The change in volume per atom of point defects in crystals that contain selenium: selecting a candidate with a desired value

Among 13 point defects in crystals that contain selenium, a crystal is sought with a change in volume per atom of 1.5 %, within a tolerance of 0.1 %. The change in volume per atom of each candidate is calculated in turn with PBE+D3(BJ), using VASP 6.6.1. Previous calculations supply the following values of the distance to the site's neighbours for the candidates.

| candidate | crystal structure | defect | mean distance to neighbours (Å) |
|---|---|---|---|
| TaNbSe2S2 | P3m1 | As-doped, cell of 24 atoms | 2.5651 |
| W3MoSe8 | Pmm2 | Te-doped, cell of 24 atoms | 2.7064 |
| VSe2 | CdI2 type | Cl-doped, cell of 27 atoms | 2.5065 |
| Hf4Te3Se5 | Cm | 10% P | 2.5393 |
| ZrTiSe2S2 | P3m1 | 12.5% As | 2.6101 |
| Sb4Se3SI4 | Pm | P-doped, cell of 24 atoms | 2.6174 |
| Nb2Mo2Se7S | P3m1 | P-doped, cell of 36 atoms | 2.4138 |
| NbMoSe4 | P-6m2 | 2.78% As | 2.5768 |
| Pt3Te2Se4 | P3m1 | S-doped, cell of 36 atoms | 2.4575 |
| Bi4Se3 | R-3m | N-doped, cell of 28 atoms | 2.2908 |
| Sb2TeSe2 | R3m | 25% I, −1% biaxial strain in the (0001) plane | 3.1315 |
| Sn4SeS7 | Pm | N-doped, cell of 24 atoms | 2.2241 |
| Pt5Te2Se3S5 | Cm | 20% Bi | 2.9341 |

Among point defects in crystals that contain selenium, a larger distance to the site's neighbours has in earlier results mostly gone together with a larger change in volume per atom. The search draws on this tendency.

The first calculation, for Hf4Te3Se5 with 10% P, gives a change in volume per atom of -2.1 %. This result is too low, so a crystal with a larger distance to the site's neighbours is taken next: Te-doped W3MoSe8, with a distance to the site's neighbours of 2.7064 Å. It gives 1.6 %. Accordingly, this is the crystal that was looked for, and no further candidates need be examined.